The aim is to find the share of S replaced by As at which the lattice parameter a of MgS (wurtzite) reaches 4.074 Å, within 0.002 Å, using PET-OMat-S calculations in UPET 0.3.1. The available settings are 0, 2.78, 4.17 and 6.25 %, and runs at settings in between are not possible.

At 6.25 %, the first result is 4.095 Å. Starting from an end setting gave a result that is too high. The search therefore proceeds in the one direction left open, to 2.78 %, where the result is 4.075 Å. The search is complete after two runs, since the value meets the tolerance.